Among 15 crystals that contain gallium, we look for a minimum direct gap of 0.49 eV within 0.06 eV, computing each candidate with AM05 in VASP. Before these calculations, we relax the crystal structures with PBEsol.

We start from the mean atomic mass, which is known for all candidates:

| candidate | mean atomic mass (u) |
|---|---|
| Y3Ga2InN6 (P3m1) | 50.42 |
| Al2GaN3 (P6_3mc) | 27.62 |
| Ga3AlAs4 (P3m1) | 66.98 |
| Rb4VGaF12 (P-3m1) | 38.36 |
| Al5Ga5C6N2 (P3m1) | 32.42 |
| Ga3As2P (P3m1) | 65.00 |
| AlGa2In3P6 (C2) | 58.06 |
| GaBr3 (R-3c) | 77.36 |
| GaInN2 (P3m1) | 53.14 |
| AlGa2In3As6 (C2) | 80.03 |
| Ga2Cu2Te3S (C2) | 85.17 |
| Lu4AlGaIn4N10 (Pm) | 69.80 |
| Y3ScGa2N6 (Cm) | 44.60 |
| Ga4InAs2P3 (R3m) | 63.65 |
| Ga2S3 (R-3c) | 47.13 |

Among crystals that contain gallium, a higher mean atomic mass has mostly gone together with a smaller minimum direct gap in earlier results, and the search makes use of this.

We start with Y3ScGa2N6. The calculation gives 1.81 eV. This is too high, so we take a crystal with a higher mean atomic mass next: GaBr3, whose mean atomic mass is 77.36 u. It gives 0.81 eV. Since the result is too high, we go to a higher mean atomic mass: Ga2Cu2Te3S, at 85.17 u, gives 0.47 eV. With its value inside the tolerance around the target of 0.49 eV, this crystal completes the search after three runs.